Calculations with LDA, performed in SIESTA, are used to determine the share of P replaced by As at which CdSnP2 (I-42d) attains a volume per atom of 26.84 Å³, within 0.10 Å³. Results may be obtained at 0, 25, 50, 75 and 100 %, but not at intermediate or other settings.

Starting at 25 %, the calculation gives 25.35 Å³.

This value is too low, and a single run does not show which way to go. A second run is therefore made at 75 %, giving 26.79 Å³. This result lies within the tolerance, and the search ended.